# The pressure required for a chosen density in CoBiO3 (P4mm)

Question: at which pressure does the density of CoBiO3 (P4mm) reach 10.24 g/cm³, within 0.05 g/cm³? We answer it with calculations using PBEsol in GPAW 26.7.0. The available settings are 0, 5, 10 and 15 GPa. There are no runs at any other setting.

We start at 0 GPa. That gives 9.35 g/cm³. We know that pressure raises the density. With the current value too low, that points to 5 GPa, and the run there gives 9.73 g/cm³. A straight line through the last two runs reaches the target at about 11.7 GPa. The nearest available setting is 10 GPa, which gives 10.02 g/cm³. A linear estimate from the last two runs gives about 13.8 GPa. The closest available setting is 15 GPa, and it gives 10.27 g/cm³. That is within the tolerance, so the search stops here.

The table below repeats each run from the text above, in chronological order.

| pressure (GPa) | density (g/cm³) |
|---|---|
| 0 | 9.35 |
| 5 | 9.73 |
| 10 | 10.02 |
| 15 | 10.27 |